### In-plane stress of MnFe2 (CdI2 type) as a function of biaxial strain in the (0001) plane

Sought: the biaxial strain in the (0001) plane that gives MnFe2 (CdI2 type) an in-plane stress of -5.5 GPa, within 0.5 GPa. All runs were made with MACE-MPA-0 in MACE 0.3.16. No settings other than -1.5, -0.75, +0.75 and +1.5 % were considered in the calculations.

The first run, at +0.75 %, gives 2.4 GPa.

The next run used -0.75 %, which gave -2.5 GPa. This setting was chosen on the side indicated by physics, since more stretching needs more tensile stress and the preceding value was too high.

A linear estimate through the last two results gives about -1.67 %. The closest available setting, -1.5 %, is used next and yields -5.2 GPa.

The target -5.5 GPa is thereby reached within the tolerance, and no further runs were made.